The aim is to find the pressure at which the volume per atom of MgZn2O3 (P6_3mc) reaches 11.343 Å³, within 0.040 Å³. This is determined by calculations with r2SCAN in GPAW 26.7.0. Results may be obtained at 0, 3, 6 and 12 GPa, but not at intermediate or other settings.

The first run, at 12 GPa, gives 10.973 Å³. At this stage the result was too low. It is known that pressure lowers the volume per atom. Accordingly, the search moved to 6 GPa, where the calculated value was 11.349 Å³. This result lies within the tolerance, and the search ended. By interpolation between the calculated points, the setting for exactly 11.343 Å³ is about 6.10 GPa.